Using PBE in Quantum ESPRESSO, we calculate the band gap of 13 crystals that contain indium, one at a time, until we find one at 0.568 eV within 0.030 eV. Earlier calculations provide the mean nearest-neighbour distance of every candidate, as listed here.

```json
[
  {"candidate": "YAlInN3 (P3m1)", "mean nearest-neighbour distance (Å)": 2.26},
  {"candidate": "Y2In3BN6 (Cm)", "mean nearest-neighbour distance (Å)": 2.00},
  {"candidate": "Al3InSb2As2 (Amm2)", "mean nearest-neighbour distance (Å)": 2.59},
  {"candidate": "InNi (R-3m)", "mean nearest-neighbour distance (Å)": 2.69},
  {"candidate": "VInC2 (R3m)", "mean nearest-neighbour distance (Å)": 1.96},
  {"candidate": "InAgSn (Cm)", "mean nearest-neighbour distance (Å)": 3.09},
  {"candidate": "LaZn2InAs (P4/nmm)", "mean nearest-neighbour distance (Å)": 2.77},
  {"candidate": "AlIn2As2P (Cm)", "mean nearest-neighbour distance (Å)": 2.49},
  {"candidate": "InAgAuPd (P3m1)", "mean nearest-neighbour distance (Å)": 2.81},
  {"candidate": "AlGaIn4N6 (Cm)", "mean nearest-neighbour distance (Å)": 2.05},
  {"candidate": "Ga5InSb3As2P (Cm)", "mean nearest-neighbour distance (Å)": 2.54},
  {"candidate": "Y6ScInN8 (C2/m)", "mean nearest-neighbour distance (Å)": 2.39},
  {"candidate": "Cr2InBiO6 (R3)", "mean nearest-neighbour distance (Å)": 2.06}
]
```

When choosing among crystals that contain indium, it helps that a larger mean nearest-neighbour distance has mostly gone with a smaller band gap in earlier results for such crystals. We let this guide the search.

Starting with Ga5InSb3As2P, we find a band gap of 0.000 eV. Too low. The next candidate should have a smaller mean nearest-neighbour distance, so we pick Cr2InBiO6, with 2.06 Å, and get 0.841 eV. Drawing a straight line through the last two results, we expect the target near a mean nearest-neighbour distance of 2.22 Å. The closest remaining candidate is YAlInN3, at 2.26 Å, which gives 1.580 eV. Here the rule of thumb did not hold, since YAlInN3 moved the result away from the target. The mean nearest-neighbour distance is only part of the picture, and the search continues. We are too high, which points to a crystal with a larger mean nearest-neighbour distance. With 2.49 Å, AlIn2As2P fits, and it gives 0.456 eV. From a straight line through the previous two results, the target should sit at a mean nearest-neighbour distance near 2.47 Å. The best match left is Y6ScInN8, whose mean nearest-neighbour distance is 2.39 Å, and it gives 0.557 eV. This is the crystal we were looking for.